## Finding the biaxial strain in the (100) plane that gives FeNi2 (Cmmm) a chosen density

The aim is to find the biaxial strain in the (100) plane at which FeNi2 (Cmmm) has a density of 8.760 g/cm³, within 0.010 g/cm³. The runs use PET-OMat-S in UPET. Runs can be made at -1.5, -0.75, 0, +0.75 and +1.5 % only.

The search starts at 0 %. This gives 8.646 g/cm³. So far the value was too low. The search moved to -1.5 % because stretching a crystal usually lowers its density. This run gave 8.754 g/cm³. This is close enough to the target. The search took two runs in all.